Which of these 11 crystals that contain lead reaches a shear modulus of 29.17 GPa, within 2.00 GPa? Candidates are calculated singly with PBEsol in Quantum ESPRESSO.

Below, mean nearest-neighbour distance for each candidate, taken from earlier calculations.

```
candidate	structure	mean nearest-neighbour distance (Å)
BaPb3Te4	Pm-3m	3.2922
Co3PbN	Pm-3m	2.0924
Sn3PbSe4	Pm-3m	2.9898
Li2AgPb	F-43m	2.8702
BaPb3Se4	Pm-3m	3.1140
BaGe2PbO6	Fm-3m	2.1012
Sc3GaPb	Pm-3m	2.7049
PbO	rock salt	2.5896
Ca2Pb	antifluorite	3.2577
MgPbSe2	R-3m	2.8364
BaPb3F8	Pm-3m	2.5688
```

Earlier results for crystals that contain lead show mean nearest-neighbour distance and shear modulus mostly moving in opposite directions: a larger mean nearest-neighbour distance, a lower shear modulus. The next candidate is chosen accordingly.

The search begins with BaPb3Te4, giving 20.70 GPa.

Since the value is too low, BaPb3Se4 follows, its mean nearest-neighbour distance being smaller at 3.1140 Å. It yields 24.87 GPa.

Linear estimate from the last two results: a mean nearest-neighbour distance of about 2.9302 Å. The closest remaining candidate is Sn3PbSe4, at 2.9898 Å. It gives 30.34 GPa.

The search ends here: this crystal is the one sought, after three runs.